We searched for the pressure that gave MoC (WC type) a bulk modulus of 358.8 GPa, within 4.0 GPa. The calculations used PET-OMAD-S in UPET. The answer had to come from runs at 0, 2.5, 5 and 10 GPa. Those were the only settings allowed.

The search began at 0 GPa, which gave 323.6 GPa. The first run had used the setting at one end of the range. Its result was too low. Only settings on one side were left. The next was 5 GPa. It gave 344.8 GPa. Fitting a straight line to the last two points gave about 8.3 GPa. At 10 GPa, the nearest available setting, the value was 367.2 GPa. 5 GPa and 10 GPa were neighbouring settings. The target of 358.8 GPa lay between their results. Neither result was within the tolerance. The closer one was 10 GPa, at 367.2 GPa. A straight line between the two results reached the target at about 8.1 GPa.